# Finding the biaxial strain in the (001) plane that gives Al2GeSe (I-42d) a chosen electronic permittivity

For Al2GeSe (I-42d), the electronic permittivity is to reach 9.728, within 0.020. The biaxial strain in the (001) plane needed for this is found with EV93 calculations in VASP. The structures used here come from an earlier relaxation with r2SCAN. The available runs are limited to 0, +1, +2 and +3 %.

The first run, at 0 %, gives 9.577. The opening run used the extreme setting at one end. Its result was too low. So the search moves inward to +2 %. This gives 9.690.

A straight line through the last two runs reaches the target at about +2.7 %. The nearest setting available is +3 %. It gives 9.786. Between +2 % and +3 % there is no further setting. The target of 9.728 falls between their results, but neither lies within the tolerance. So the search stops here. The closer one is +2 %, giving 9.690. A linear estimate places the target at about +2.4 %.